**Locating a prescribed maximum zone-centre phonon frequency without LO shift within crystals that contain aluminium**

This section searches 10 crystals that contain aluminium for a maximum zone-centre phonon frequency without LO shift of 360.9 cm⁻¹, with a tolerance of 20.0 cm⁻¹. The calculations use optB86b-vdW in VASP 6.6.1 and proceed candidate by candidate. The mean atomic mass of every candidate is already known. The table lists it.

| candidate | structure | mean atomic mass (u) |
|---|---|---|
| AlAuTe2 | I-42d | 119.79 |
| Sc2AlN3 | I4/mmm | 26.49 |
| AlIr | CsCl type | 109.60 |
| AlAgTe2 | I-42d | 97.51 |
| AlSb | zinc blende | 74.37 |
| Al2GaInN4 | P-42m | 36.82 |
| Al2TeSe | R3m | 65.13 |
| TaAl | WC type | 103.97 |
| Al2CS | R3m | 24.51 |
| TaAl3 | I4/mmm | 65.47 |

Among crystals that contain aluminium, a higher mean atomic mass has in earlier results mostly gone together with a lower maximum zone-centre phonon frequency without LO shift. The search draws on this tendency.

We begin with Al2CS, which gives 724.3 cm⁻¹. Since the value is too high, the next candidate should have a higher mean atomic mass. For AlAgTe2 (97.51 u), the result is 307.6 cm⁻¹. The result falls short of the target. We therefore turn to AlSb, whose mean atomic mass of 74.37 u is lower. Its value is 309.3 cm⁻¹. This is too low, so a crystal with a lower mean atomic mass comes next. It is Al2TeSe, with a mean atomic mass of 65.13 u, and it gives 436.6 cm⁻¹. Through the two latest results we draw a straight line, which meets the target near a mean atomic mass of 70.62 u. We take TaAl3, with 65.47 u, and obtain 353.0 cm⁻¹. This meets the target of 360.9 cm⁻¹ within the tolerance. The crystal sought has been found after five runs.